GaInCu2O4 (C2/m): choosing the strain along [001] under uniaxial stress to obtain a given uniaxial stress

To find the strain along [001] under uniaxial stress that brings the uniaxial stress of GaInCu2O4 (C2/m) to -1.5 GPa within 0.3 GPa, a series of PBEsol calculations was run in VASP. Calculations are, however, available only at -2, -1, +1 and +2 %, so the answer must be drawn from these settings alone.

At +1 %, the calculation yields 1.6 GPa.

Because more stretching needs more tensile stress, a value that is too high indicates which side of the range to explore. The next run, at -1 %, yields -1.7 GPa.

The target of -1.5 GPa is thereby met to within the tolerance, and the search stops here.